The aim is to find the biaxial strain in the (001) plane at which the volume per atom of B2AsN (P-4m2) reaches 9.58 Å³, within 0.01 Å³. This is determined by calculations with PBEsol in GPAW. Calculations are available only at the following settings: 0, +0.5, +1 and +1.5 %.

The first run, at 0 %, gives 9.44 Å³. It is known that stretching a crystal usually gives it more volume. As the value was too low, the search moved to +1 %, and the result was 9.58 Å³. This is within the tolerance, and the search was stopped after two runs.